Using UPET with PET-OMat-S, we go through 11 crystals with the Heusler structure, one at a time, to find a volume per atom of 28.613 Å³ within 0.700 Å³.

For every candidate, the mean atomic mass is already known and listed here.

<table>
<tr><th>candidate</th><th>mean atomic mass (u)</th></tr>
<tr><td>Cu2PdSn</td><td>88.06</td></tr>
<tr><td>Eu2InHg</td><td>154.83</td></tr>
<tr><td>La2ZnHg</td><td>135.95</td></tr>
<tr><td>Mn2MoSi</td><td>58.48</td></tr>
<tr><td>TiCo2Sn</td><td>71.11</td></tr>
<tr><td>Sc2ZnGa</td><td>56.25</td></tr>
<tr><td>TaNbMo2</td><td>116.44</td></tr>
<tr><td>Al2CoCu</td><td>44.11</td></tr>
<tr><td>Cd2AgRh</td><td>108.90</td></tr>
<tr><td>Ti2VPt</td><td>85.44</td></tr>
<tr><td>Co2NiGe</td><td>62.30</td></tr>
</table>

We let earlier results for crystals with the Heusler structure guide the choice. In those, the ones with a higher mean atomic mass mostly have a larger volume per atom.

Our first calculation is for Ti2VPt, and it gives a volume per atom of 15.181 Å³.

We need to go up, so we try a higher mean atomic mass: Eu2InHg at 154.83 u, which gives 30.608 Å³.

Drawing a straight line through the two latest results suggests a mean atomic mass of about 145.86 u. The closest remaining candidate is La2ZnHg (135.95 u), which gives 28.427 Å³.

This crystal is the one we were looking for, and the search stops here.